We look for the strain along [1-100] under uniaxial stress that brings the uniaxial stress of YScAlN3 (P3m1) to 6.013 GPa (tolerance 0.700 GPa), calculating with PET-OMAD-S in UPET. Runs are only possible at the settings -2.4, -1.2, +1.2 and +2.4 %.

Starting at −2.4 %, the result is −7.870 GPa. More stretching needs more tensile stress. With the value so far too low, the search continues at +1.2 %, which yields 3.159 GPa.

From a linear estimate the target lies at about +2.1 %. Running at the nearest setting, +2.4 %, yields 5.948 GPa. With this result inside the tolerance, the search is complete.

The following table gives every run from this page in the order it was made.

| strain (%) | uniaxial stress (GPa) |
|---|---|
| −2.4 | −7.870 |
| 1.2 | 3.159 |
| 2.4 | 5.948 |